We look among 13 films with (110) faces that contain rhodium for one whose work function is 5.669 eV, to within 0.020 eV. Each candidate is calculated separately with PBEsol in the unnamed code. Here is the mean nearest-neighbour distance of each candidate, known from earlier calculations:

| candidate | crystal structure | film | mean nearest-neighbour distance (Å) |
|---|---|---|---|
| MnRhSb(110) | half-Heusler | 8.5 Å | 2.541 |
| Al6Rh5Ru5Si4(110) | – | 10 Å, Si at the surface | 2.508 |
| Al6Rh5Ru5Ge4(110) | – | 10 Å, Ge at the surface | 2.550 |
| TaAl5Rh4(110) | P4/mmm | 6.2 Å | 2.542 |
| Al2RhOs(110) | Heusler | 16.9 Å | 2.562 |
| Ti4Al6Rh5Ru5(110) | – | 10 Å, Ti at the surface | 2.543 |
| AlFe2Rh(110) | – | 8 Å, Rh at the surface | 2.517 |
| VRh8(110) | I4/mmm | 11.3 Å | 2.591 |
| Ti3Mn3Rh3Ge2Sn(110) | – | 13 Å, Sn at the surface | 2.539 |
| Pt5Rh(110) | P4/mmm | 7.8 Å | 2.689 |
| Ti3Mn3Rh3SiGe2(110) | – | 13 Å, Si at the surface | 2.515 |
| Al2RhRu(110) | P4/mmm | 4.2 Å | 2.544 |
| TiMnRhGe(110) | – | 13 Å, Ge at the surface | 2.520 |

Earlier results for films with (110) faces that contain rhodium show that those with a larger mean nearest-neighbour distance mostly have a larger work function. That guides the choice here.

Ti3Mn3Rh3SiGe2(110) first. Its work function is 4.529 eV.

The value falls short. A larger mean nearest-neighbour distance should help, so Pt5Rh(110), at 2.689 Å. It gives 5.668 eV.

This crystal meets the condition, and the search ends here.